## Setting the volume per atom of InAs (zinc blende) through the share of In replaced by Al

Which share of In replaced by Al brings the volume per atom of InAs (zinc blende) to 27.726 Å³? We accept anything within 0.300 Å³. To find out, we run CHGNet 0.3.0 in the chgnet package. There are runs at 0, 25, 50, 75 and 100 %. Those are the only settings we can use.

We start at 100 %. The result is 23.551 Å³. At the extreme setting used first, the computed value is too low. The remaining settings lie on a single side, and 50 % is taken next. It gives 26.287 Å³. Use the last two points for a linear estimate. That gives about 24 %. The available setting nearest to it is 25 %, with 27.924 Å³. That is close enough to the target. The search took three runs.